We want the biaxial strain in the (0001) plane at which NaRhO2 (R-3m) has a strain normal to the plane of -1.3 %, to within 0.3 %. The runs use PBEsol in VASP. The available settings are -3, -1.5, +1.5 and +3 %. There are no runs at any other setting.

At -1.5 %, the result is 1.4 %.

Current value: too high. The physics says that a crystal that is stretched in a plane usually gets thinner across it, so the next setting is +1.5 %, and it yields -1.3 %. Inside the tolerance. The search finishes after two runs.